**Looking through crystals that contain oxygen for the right effective electron mass**

Goal: find a crystal among 17 crystals that contain oxygen with an effective electron mass of 0.458 mₑ ± 0.030 mₑ. Each candidate gets its own LDA run in SIESTA. The crystal structures were relaxed with PBEsol beforehand. The table lists the minimum direct gap of each candidate, known from previous calculations.

| candidate | structure | minimum direct gap (eV) |
|---|---|---|
| HfSn2O6 | P-3m1 | 2.19 |
| HfGeO4 | Cmmm | 1.38 |
| ZnSnO3 | C2/m | 1.50 |
| Zr4HfO10 | I4/m | 3.57 |
| CsPH2O4 | P2_1/m | 5.27 |
| Mg4Si2GeSnO12 | P1 | 2.89 |
| MgZnIn4O8 | F-43m | 1.56 |
| Al2GaInO6 | Cm | 2.74 |
| Sr2ZrSnO6 | Amm2 | 2.75 |
| AlGaHgO4 | R3m | 0.57 |
| Mg2TiGeO6 | R3 | 3.24 |
| Sr2ScVO6 | I4/m | 1.42 |
| Si3GeO8 | P2/m | 3.64 |
| Zn2Al3GaO8 | Cm | 2.48 |
| CdSnO3 | C2/m | 0.65 |
| Zr2GeSnO8 | Cmm2 | 2.29 |
| SnO2 | P6_222 | 1.85 |

Guide for the choice: in earlier results for crystals that contain oxygen, those with a larger minimum direct gap mostly also have a larger effective electron mass.

1. Candidate 1 is SnO2, with an effective electron mass of 0.380 mₑ.
2. That's too low, so next is a crystal with a larger minimum direct gap: HfSn2O6, at 2.19 eV. It gives 0.261 mₑ.
3. With HfSn2O6, the result moved off target despite its minimum direct gap. The search goes on. To bring the value up, we need a larger minimum direct gap. Mg2TiGeO6 has 3.24 eV and gives 1.273 mₑ.
4. The last two results, joined by a straight line, point to a minimum direct gap of about 2.39 eV. Among the candidates left, Zn2Al3GaO8 is nearest, with 2.48 eV, and gives 0.311 mₑ.
5. A linear estimate from the two most recent results suggests a minimum direct gap of approximately 2.60 eV. The nearest remaining candidate is Al2GaInO6, with 2.74 eV, which yields 0.299 mₑ.
6. Against the rule of thumb, Al2GaInO6 moved away from the target. Minimum direct gap is a guide, not the whole story. Since the result is too low, Mg4Si2GeSnO12 is chosen next for its larger minimum direct gap of 2.89 eV. Its calculated value is 0.466 mₑ.

This result fits, so this crystal is the answer and the search ends.